## Selection among crystals that contain cadmium by effective electron mass

One of 10 crystals that contain cadmium is to be identified whose effective electron mass comes to 0.50 mₑ, within 0.01 mₑ. The candidates are calculated in turn with PBE in ABINIT. Structural relaxation preceded the calculations and was carried out with PBEsol.

Earlier calculations provide the minimum direct gap for all candidates. These values are collected below.

\begin{tabular}{lrr}
\hline
candidate & structure & minimum direct gap (eV) \\
\hline
ZnCd5Se4S2 & P3m1 & 0.69 \\
Cd5HgTe6 & P3m1 & 0.38 \\
CdPbTeSe & P3m1 & 1.37 \\
LiCdF3 & cubic perovskite & 4.48 \\
CdTe & zinc blende & 0.75 \\
Cd5SnSe4S2 & P3m1 & 0.75 \\
MgCdTe2 & R3m & 1.38 \\
ZnCdSeS & Pmm2 & 1.01 \\
ZnCd5S6 & R3 & 1.30 \\
CdS & zinc blende & 1.13 \\
\hline
\end{tabular}

For crystals that contain cadmium, previous calculations indicate that the effective electron mass is mostly larger where the minimum direct gap is larger. The candidates are selected on this basis.

Starting with CdS, one obtains 0.12 mₑ. Too low a result calls for a larger minimum direct gap. The candidate LiCdF3, at 4.48 eV, gives 0.51 mₑ. This crystal is therefore the one sought, and the search ends.